Density of ZnGeO3 (C2/c) as a function of strain along [001] under uniaxial stress

For ZnGeO3 (C2/c), we look for the strain along [001] under uniaxial stress that gives a density of 4.814 g/cm³ within 0.020 g/cm³. The density is calculated with PBE, using GPAW 26.7.0. Only the following settings can be used in a run: 0, +1.2, +2.4 and +3.6 %.

The first setting tried is 0 %, which gives 4.933 g/cm³.

The next run uses +2.4 % and gives 4.818 g/cm³. This choice follows from two facts: the value so far is too high, and stretching a crystal usually lowers its density. The result meets the target of 4.814 g/cm³ within the tolerance. The search stops here.